A target substitution energy among chlorine-doped crystals that contain sulfur

Target: a substitution energy of -0.481 eV, with a tolerance of 0.040 eV. Candidates: 10 chlorine-doped crystals that contain sulfur. Each is calculated in turn with PBE+D3(BJ) in the unnamed code.

From earlier calculations, the change in volume per atom of each candidate is already known:

```
candidate    crystal structure                      defect  change in volume (%)
ZrHfSe2S2                 P3m1  Cl-doped, cell of 24 atoms                -0.257
Hf4SeS7                   P3m1  Cl-doped, cell of 36 atoms                 0.014
WS2                        R3m  Cl-doped, cell of 48 atoms                 0.056
TiTaMo2S8                 Pmm2  Cl-doped, cell of 48 atoms                 0.536
Hf2Te2SeS                   Cm  Cl-doped, cell of 24 atoms                 0.139
TaMo3Se2S6                  Pm  Cl-doped, cell of 24 atoms                 0.308
HfSn2SeS5                 P3m1  Cl-doped, cell of 36 atoms                 0.030
Sn4Te3Se2S3                 Pm  Cl-doped, cell of 24 atoms                 0.760
Sn4Se3S5                    Cm  Cl-doped, cell of 24 atoms                 0.807
Hf2SeS3                   P3m1  Cl-doped, cell of 24 atoms                -0.370
```

The choice is guided by earlier results for chlorine-doped crystals that contain sulfur, where a larger change in volume per atom mostly went along with a lower substitution energy.

The first candidate is Cl-doped WS2, with a substitution energy of 1.748 eV. That result is too high, so a crystal with a larger change in volume per atom comes next: Cl-doped Sn4Se3S5, whose change in volume per atom is 0.807 %. It gives -0.483 eV. That matches the target within the tolerance. This crystal is the one we were looking for.